## Setting the strain along [001] under uniaxial stress to get the target mean nearest-neighbour distance for GaMo3 (Pm-3n)

The question was what strain along [001] under uniaxial stress brings the mean nearest-neighbour distance of GaMo3 (Pm-3n) to 2.5325 Å, give or take 0.0010 Å. I searched for the answer with r2SCAN in VASP. Of all the settings, only -1.5, -0.75, 0, +0.75 and +1.5 % are open to me for runs.

At -1.5 %, the first result was 2.5297 Å.

The value so far was too low. Since stretching a crystal usually moves its atoms apart, I knew which side to go to, and the next run at -0.75 % gave 2.5369 Å. I ended without a setting that works. -1.5 % and -0.75 % are adjacent settings whose results bracket 2.5325 Å, yet both miss the tolerance. -1.5 % comes closest at 2.5297 Å, and interpolating linearly puts the target near -1.21 %.